The minimum optical phonon frequency of crystals of space group R3m: finding a match to a target

The task: find which of 12 crystals of space group R3m reaches a minimum optical phonon frequency of 77.33 cm⁻¹, within 2.00 cm⁻¹, calculating one candidate at a time with PBE+D3 in CP2K.

Each candidate comes with a known mean atomic mass, listed below.

\begin{tabular}{lr}
\hline
candidate & mean atomic mass (u) \\
\hline
Ga2SbAs & 84 \\
In2SbAs & 107 \\
Al2AsP & 40 \\
CdSiN2 & 42 \\
AuSbSeS & 107 \\
Cd2SeS & 84 \\
BiSbSe3 & 114 \\
GaInS2 & 62 \\
Al2SbAs & 63 \\
BiSbTe2Se & 133 \\
Al2SeS & 41 \\
SiGeSn2 & 85 \\
\hline
\end{tabular}

For crystals of space group R3m, earlier results link a higher mean atomic mass to lower values of minimum optical phonon frequency in most cases, which guides the choice of candidate.

1. The first result, for AuSbSeS, is 34.29 cm⁻¹.
2. That is too low, so a crystal with a lower mean atomic mass comes next: GaInS2, with 62 u. It gives 75.94 cm⁻¹.

The search therefore ends here with the crystal sought.